# Which of the crystals that contain phosphorus has the wanted volume per atom

Which of these 12 crystals that contain phosphorus reaches a volume per atom of 20.46 Å³ within 0.40 Å³? Running them in turn with PBEsol in Quantum ESPRESSO 7.5. Mean atomic mass is already known for every candidate. Listed below.

| candidate | structure | mean atomic mass (u) |
|---|---|---|
| Al3InAs3P | Cm | 56.4 |
| CdGeP2 | I-42d | 61.7 |
| B5SbAs2P2 | I-4m2 | 38.8 |
| RhPbAsP | P3m1 | 104.0 |
| Al2GaIn5P8 | Fmm2 | 59.1 |
| AlBPN | P3m1 | 20.7 |
| GaP | rock salt | 50.3 |
| In7AsP6 | Cm | 76.0 |
| MnCrAsP | P3m1 | 53.2 |
| LiLaPbP2 | Pmmm | 83.0 |
| AlGaPN | Cm | 35.4 |
| Ga4AsP3 | P-4m2 | 55.8 |

We pick using a trend seen before in crystals that contain phosphorus. Those with a higher mean atomic mass mostly have a larger volume per atom. The trend is not assumed beyond crystals that contain phosphorus. Began with GaP, which gives 16.43 Å³. Under target, so higher mean atomic mass next. Candidate In7AsP6, mean atomic mass 76.0 u. Result: 25.72 Å³. From the last two results, a straight line points to a mean atomic mass of about 61.4 u. Ran CdGeP2 (61.7 u): 22.14 Å³. Linear estimate: mean atomic mass near 55.0 u. Nearest remaining candidate is Ga4AsP3, at 55.8 u. Got 20.67 Å³. This is the crystal we were looking for. The search ends.